# Which biaxial strain in the (001) plane gives Co2NiPt (P4/mmm) the Fermi velocity we want?

The task is to find the biaxial strain in the (001) plane at which Co2NiPt (P4/mmm) has a Fermi velocity of 3.79 ×10⁵ m/s, within 0.01 ×10⁵ m/s, using OFR2 calculations in VASP. Structural relaxation was done beforehand, with PBEsol. Here the choice is restricted: a run can be set up at -2.4, -1.6, -0.8 and 0 %, but nowhere else.

To begin with, a calculation at 0 % yields 3.68 ×10⁵ m/s. A shortfall at the very edge of the range tells us where not to look. The search therefore continues on the one remaining side with -1.6 %, which returns 3.81 ×10⁵ m/s. Since -1.6 % and 0 % bracket the target, -0.8 %, which lies between them, comes next. The result is 3.75 ×10⁵ m/s. No available setting hits the target. Between the neighbouring settings -1.6 % and -0.8 %, the results bracket 3.79 ×10⁵ m/s without either being close enough. Of the pair, -1.6 % comes nearest, at 3.81 ×10⁵ m/s. Drawing a straight line between the two results suggests the target would be met at about -1.33 %.